Among 11 crystals of two elements, one with a minimum direct gap of 4.082 eV (tolerance 0.100 eV) is sought. Each candidate is calculated separately, WC+SOC in GPAW. Before the calculations, each structure was relaxed using PBEsol. Known mean atomic mass of each candidate:

```json
[
  {"candidate": "GaP (R-3m)", "mean atomic mass (u)": 50},
  {"candidate": "AlN (wurtzite)", "mean atomic mass (u)": 20},
  {"candidate": "ScN (P6_3/mmc)", "mean atomic mass (u)": 29},
  {"candidate": "GaN (zinc blende)", "mean atomic mass (u)": 42},
  {"candidate": "GaN (wurtzite)", "mean atomic mass (u)": 42},
  {"candidate": "SnC (zinc blende)", "mean atomic mass (u)": 65},
  {"candidate": "TiC (zinc blende)", "mean atomic mass (u)": 30},
  {"candidate": "SiGe (zinc blende)", "mean atomic mass (u)": 50},
  {"candidate": "BN (wurtzite)", "mean atomic mass (u)": 12},
  {"candidate": "Li2Te (antifluorite)", "mean atomic mass (u)": 47},
  {"candidate": "SiC (zinc blende)", "mean atomic mass (u)": 20}
]
```

Earlier results for crystals of two elements show that those with a higher mean atomic mass mostly have a smaller minimum direct gap. This guides the choice of the next candidate. The first candidate is SiGe. Its minimum direct gap comes out as 1.579 eV. The result is too low. Moving to a lower mean atomic mass, TiC at 30 u gives 0.345 eV. The result for TiC moved away from the target, against the rule of thumb. Mean atomic mass is not all that counts. The search continues. To bring the value up, BN is chosen for its lower mean atomic mass (12 u). Result: 8.241 eV. Above target. Next is ScN, with a higher mean atomic mass of 29 u: 1.073 eV. To bring the value up, AlN is chosen for its lower mean atomic mass (20 u). Result: 4.129 eV. This crystal matches the target within the tolerance, which ends the search after five runs.